The task is to find the pressure at which YSbTe4 (P-6m2) has a mean nearest-neighbour distance of 3.02 Å, within 0.01 Å. The calculations use PBE in GPAW. The available settings are limited to 0, 1.5, 3 and 4.5 GPa.

At 0 GPa, the first calculation gives 3.09 Å. So far the value is too high. It is known that pressure usually brings the atoms closer together. This points to 3 GPa as the next setting. The result is 3.04 Å. By a straight line through the last two results, the target lies at about 4.2 GPa. The nearest setting available is 4.5 GPa. There the result is 3.02 Å. The result is close enough to the target. No further runs are needed.